Search among 12 crystals of space group I4/mmm that contain bromine for a shear modulus of 12.11 GPa, tolerance 0.30 GPa. Method: PBEsol in VASP 6.6.1, one candidate per run.

Formation energy for each candidate, known from earlier calculations:

| candidate | formation energy (eV/atom) |
|---|---|
| Cs2SnBr2Cl4 | -1.5310 |
| K3BrCl2 | -1.9326 |
| Cs3Rb2I3Br2 | -1.7487 |
| Zn3Br4F2 | -1.2518 |
| K2Na2Br2O | -1.4533 |
| Ag3IBr2 | -0.3521 |
| Cs2Rb2Br2O | -1.4848 |
| Ag3BrCl2 | -0.4009 |
| CsRbIBr | -1.7493 |
| Rb2K2Br2O | -1.5398 |
| Cs3I2Br | -1.7578 |
| Cs2Cd2I5Br | -1.1545 |

Guide for the choice: among crystals of space group I4/mmm that contain bromine, a higher formation energy has mostly come with a higher shear modulus in earlier results.

We start with Ag3BrCl2. Result: 8.81 GPa. The result is below target. We move to a higher formation energy and pick Ag3IBr2 (-0.3521 eV/atom). Result: 11.98 GPa. This is the crystal that was looked for. The search ends after two runs.